### Finding a crystal with a wanted work function among films that contain silver

Which of the 15 films that contain silver reaches a work function of 4.409 eV, within 0.080 eV? We answer this by calculating candidates one at a time with PBEsol in VASP. For each candidate, the mean nearest-neighbour distance is known from previous calculations, as listed below.

```
candidate          crystal structure                     film  mean nearest-neighbour distance (Å)
MgAlAg(001)                        –  10 Å, Al at the surface                               2.8046
AgSe(110)                zinc blende                    8.3 Å                               2.4761
Zr5HfAgAu2(100)                 Fmm2                    6.9 Å                               2.8337
AgS(010)                        C2/c                    4.2 Å                               2.4608
AlCu2Ag2(110)                   I4mm                    6.3 Å                               2.5302
LiCdAg2(110)                 Heusler                    9.1 Å                               2.7715
La3Mg2Ag3(111)                     –  12 Å, Ag at the surface                               3.0067
TiAg3(111)                Cu3Au type                    4.7 Å                               2.6911
Sr2AgPtAs2(11-20)              P-6m2                    4.3 Å                               2.6398
ZrAg(001)                     P4/nmm                   19.6 Å                               2.8670
Al3Ag(010)                      R-3m                    7.2 Å                               2.7475
Rb2AgCl3(001)                      –   8 Å, Rb at the surface                               2.7791
AlAg4(10-11)                    R-3m                    7.5 Å                               2.7097
CuAg(11-20)                     R-3m                    5.5 Å                               2.5513
Ag3Sn(100)                      Pmmn                   11.9 Å                               2.9164
```

Earlier results for films that contain silver show that those with a larger mean nearest-neighbour distance mostly have a smaller work function. We use this to guide the choice of candidates.

1. The search begins with ZrAg(001), with a work function of 4.054 eV.
2. Since the value is too low, we picked MgAlAg(001), which has a smaller mean nearest-neighbour distance of 2.8046 Å. The result is 3.937 eV.
3. Against the rule of thumb, MgAlAg(001) takes us further from the target. Clearly the mean nearest-neighbour distance is not the only factor. Since the value is too low, we picked AlAg4(10-11), which has a smaller mean nearest-neighbour distance of 2.7097 Å. The result is 4.298 eV.
4. From a linear estimate through the last two points, the target corresponds to a mean nearest-neighbour distance near 2.6805 Å. The closest candidate left is TiAg3(111), at 2.6911 Å, which yields 4.404 eV.

That matches the target of 4.409 eV within the tolerance, and the search ends after four runs.